The task is to find the biaxial strain in the (0001) plane giving Al2Ge2Te5 (P-3m1) an in-plane stress of -1.28 GPa, to within 0.20 GPa. Runs are done with rev-vdW-DF2 in Quantum ESPRESSO 7.5. At present, runs can be done only at -2.4, -1.2, +1.2 and +2.4 %.

Starting at +1.2 % gives 1.09 GPa. The value so far is too high. Since more stretching needs more tensile stress, the next run used -1.2 %, which gave -1.19 GPa. This is within tolerance of the target, so the search ends.